At what thickness of a hydrogen-capped film with (11-20) faces does Si2GeSn (R3m) have a minimum direct gap of 1.301 eV, within 0.050 eV? Calculations with PBEsol in the unnamed code answer this. Of all possible settings, only 4.1, 6.1, 8.1 and 10.2 Å are covered by calculations.

A first calculation at 4.1 Å returns 1.926 eV.

Too high a value at the very first setting, which lies at one end of the range, leaves settings on one side only. Of these, 6.1 Å is tried next and gives 1.335 eV. The search is complete after two runs, since the result lies within the tolerance.